Which of 12 crystals of space group Cm has a band gap of 1.95 eV, to within 0.07 eV? We calculate the band gap for one candidate at a time, using LDA in CP2K 2026.2. Before these calculations, the structures were relaxed with PBEsol, a different method.

For each candidate we already know the mean atomic mass, as shown in the following table.

| candidate | mean atomic mass (u) |
|---|---|
| YSc3B2N6 | 27.5 |
| MnCd2Te3 | 110.4 |
| Si5Ge7 | 54.1 |
| In2Cd3GeO8 | 54.8 |
| Al2GaBSb2As2 | 66.0 |
| LaSb3O8 | 52.7 |
| Ge5Te4S | 90.6 |
| Zn2Al3InO8 | 32.5 |
| LaAs3O8 | 41.0 |
| Cs4P2S5 | 68.5 |
| LaBi3O8 | 74.5 |
| Al2SiGeO7 | 24.2 |

Earlier results for crystals of space group Cm show that mean atomic mass and band gap mostly move in opposite directions, so that a higher mean atomic mass tends to go with a smaller value of band gap. We use this to guide the choice among the candidates. We start with In2Cd3GeO8, for which the calculation gives 0.22 eV. Since the result is too low, we choose YSc3B2N6, whose mean atomic mass of 27.5 u is lower. The calculation gives 1.99 eV. This is the crystal we were looking for, and it took two runs to find it.